The task is to find the strain along [110] under uniaxial stress that brings the density of MgGa4CdO8 (F-43m) to 5.695 g/cm³, within 0.004 g/cm³. Each run is a calculation with MACE-MPA-0 in MACE 0.3.16. Runs are possible only at the settings -2, -1, 0, +1 and +2 %.

A first calculation at 0 % yields 5.682 g/cm³. We have a value that is too low. It is known that stretching a crystal usually lowers its density. That points the search toward −1 %. With −1 % we obtain 5.704 g/cm³. Look at the neighbouring settings −1 % and 0 %. Their results bracket 5.695 g/cm³. Both miss the tolerance. The best available choice is −1 %, at 5.704 g/cm³. Interpolating linearly gives an estimate of about −0.6 %.